This entry finds the biaxial strain in the (001) plane at which the volume per atom of GeC3O8 (C2) reaches 9.39 Å³, within 0.03 Å³. Calculations with r2SCAN in VASP supply each value. Runs are possible at 0, +1.5, +3 and +4.5 % only.

The search begins at 0 %, which yields 8.86 Å³.

The current value is too low. It is known that stretching a crystal usually gives it more volume. This points the search to +1.5 %, and the run there gives 9.03 Å³.

A straight line through the two latest results meets the target near +4.7 %. The closest available setting is +4.5 %, which gives 9.38 Å³.

This lies within the tolerance, so the search stops here.